# Lattice parameter c of ZnHgTeSe (P3m1) as a function of share of Hg replaced by Cd

Search over share of Hg replaced by Cd for ZnHgTeSe (P3m1). Target lattice parameter c: 7.084 Å ± 0.001 Å. Method PET-OMAD-S+D3(BJ), program UPET 0.3.1. Only 0, 33.3, 66.7 and 100 % are open for calculation.

At 33.3 % the result is 7.089 Å. Too high, and the direction is not yet known. Second run at 100 %: 7.078 Å. Drawing a line through the last two results gives about 64 %. At 66.7 % the result is 7.084 Å. This result is close enough to 7.084 Å, and the search ends.